# Finding the pressure that gives Co (fcc) the wanted lattice parameter a

For Co (fcc), which pressure gives a lattice parameter a of 3.4538 Å within 0.0040 Å? Calculations with PBEsol in GPAW answer this. Results can be obtained only for 0, 5, 10 and 20 GPa.

We begin at 0 GPa and get 3.4757 Å.

It is known that pressure usually shortens the lattice parameters. The value is too high, so 5 GPa is the next setting. It gives 3.4538 Å. This is within the tolerance. The search ends after two runs.